**Search for the strain along [001] under uniaxial stress that gives Ti2NiIrSi2 (P2_1/m) a target mean nearest-neighbour distance**

At which strain along [001] under uniaxial stress does Ti2NiIrSi2 (P2_1/m) have a mean nearest-neighbour distance of 2.441 Å? A deviation of up to 0.001 Å is accepted. The search uses PBE calculations run in the unnamed code. Runs are possible only at the following settings: -1.5, -0.75, 0, +0.75 and +1.5 %.

The search starts at -0.75 %. The result is 2.430 Å. The last result was too low. It follows from physics that stretching a crystal usually moves its atoms apart. The search accordingly proceeds to +0.75 %. The run gives 2.437 Å. The last two results define a straight line. It meets the target near +1.61 %. The next run is at +1.5 %, the nearest available setting, and gives 2.441 Å. The condition is fulfilled. No further runs are needed.